Identifying a crystal with a specified elastic constant C13 among crystals of space group P4/nmm

Among 10 crystals of space group P4/nmm, we searched for one with an elastic constant C13 of 112 GPa to within 2 GPa. Each candidate was calculated in turn with EAM as implemented in LAMMPS 22 Jul 2025. Previous calculations give the volume per atom of all candidates. They are summarised in the table that follows.

| candidate | volume per atom (Å³) |
|---|---|
| CoNiPd4 | 13.703 |
| CoCu | 11.515 |
| TiTaCu | 16.159 |
| CoAg | 14.225 |
| Ti2NiCu | 14.535 |
| CoNiPt | 12.022 |
| Cu2Ag3 | 15.292 |
| TiCuW | 15.355 |
| NiPd | 13.027 |
| Ti2CoCu | 14.526 |

For crystals of space group P4/nmm, earlier results indicate that the elastic constant C13 is mostly lower where the volume per atom is larger. The choice of candidates follows this trend.

The first candidate was NiPd, with an elastic constant C13 of 143 GPa. The value was too high. The next candidate, Ti2NiCu, has a larger volume per atom of 14.535 Å³, and it gave 105 GPa. The last two results define a straight line that reaches the target at a volume per atom of about 14.257 Å³. The nearest remaining candidate, CoAg with 14.225 Å³, gave 122 GPa. Drawing a straight line through the last two results gives a volume per atom of about 14.407 Å³ for the target. We chose Ti2CoCu, at 14.526 Å³, and obtained 111 GPa. It is therefore the crystal that was looked for. The search required four runs.